Calculations with PBEsol in VASP 6.6.1 are used to find the biaxial strain in the (001) plane at which the mean nearest-neighbour distance of Al4As3P (Pmm2) comes to 2.4168 Å, allowing a deviation of 0.0010 Å. It should be understood that results can be obtained solely at -2.4, -1.6, -0.8 and 0 %.

A first calculation at -1.6 % yields 2.4045 Å. The next run uses -0.8 % and gives 2.4108 Å. This setting was chosen because the value so far was too low, and stretching a crystal usually moves its atoms apart.

A straight line through the last two runs reaches the target at about -0.04 %. The nearest available setting is 0 %, which gives 2.4171 Å. The result is thus close enough to the target, and the search is complete after three runs.